Here the question is which of 10 crystals that contain nitrogen reaches a bulk modulus of 186.2 GPa, within 5.0 GPa. We answer it by calculating one candidate after another with vdW-DF-cx in SIESTA 5.4.2. Previous calculations fix the volume per atom of every candidate. The table below gathers these results.

```json
[
  {"candidate": "GaAlN2", "structure": "P3m1", "volume per atom (Å³)": 11.13},
  {"candidate": "AlN", "structure": "wurtzite", "volume per atom (Å³)": 10.61},
  {"candidate": "ScN", "structure": "rock salt", "volume per atom (Å³)": 11.26},
  {"candidate": "InB3N4", "structure": "P-43m", "volume per atom (Å³)": 8.12},
  {"candidate": "BN", "structure": "wurtzite", "volume per atom (Å³)": 5.98},
  {"candidate": "Sn3N4", "structure": "Fd-3m", "volume per atom (Å³)": 13.81},
  {"candidate": "ScInN2", "structure": "R-3m", "volume per atom (Å³)": 12.10},
  {"candidate": "Ga4AsN3", "structure": "P-43m", "volume per atom (Å³)": 14.30},
  {"candidate": "HfN", "structure": "rock salt", "volume per atom (Å³)": 11.54},
  {"candidate": "Sc2AlN3", "structure": "I-4m2", "volume per atom (Å³)": 13.06}
]
```

The choice follows a trend from earlier results for crystals that contain nitrogen: those with a larger volume per atom mostly have a lower bulk modulus.

1. We begin with InB3N4 and obtain 268.0 GPa.
2. The value lies above the target, and AlN, with a larger volume per atom of 10.61 Å³, comes next. The calculation yields 197.6 GPa.
3. From the last two results, a linear estimate places the target at a volume per atom of about 11.01 Å³. We choose GaAlN2, whose volume per atom of 11.13 Å³ is nearest, and obtain 188.9 GPa.

The search therefore ends with this crystal, after three runs.